This section seeks the strain along [110] under uniaxial stress that brings the volume per atom of HfTiNbN3 (I4mm) to 10.503 Å³ within 0.005 Å³, using a series of PBEsol calculations in VASP 6.6.1. The set of settings at which calculations were possible is limited to -0.5, 0, +0.5 and +1 %.

At +0.5 %, the initial run yields 10.533 Å³. The search has so far produced a value that is too high. As stretching a crystal usually gives it more volume, the next run is made at -0.5 %, which returns 10.466 Å³. A straight line through the preceding two runs meets the target at approximately +0.05 %. Since 0 % is the nearest setting available, the calculation is made there, giving 10.500 Å³. The result is therefore within the tolerance, and the search concludes.